## Pressure as a control parameter for the lattice parameter a of KI (rock salt)

The question addressed here is at which pressure the lattice parameter a of KI (rock salt) reaches 6.634 Å, within 0.030 Å. It is answered by r2SCAN calculations in GPAW 26.7.0. Only the settings 0, 2, 4, 6 and 8 GPa are accessible to the calculations.

At 0 GPa, the first calculation yields 7.073 Å.

The current value is too high. It is known that pressure usually shortens the lattice parameters. The search therefore moves to 4 GPa, which yields 6.630 Å.

With this result inside the tolerance, the search ends.

If the runs are interpolated, exactly 6.634 Å is reached at roughly 3.96 GPa.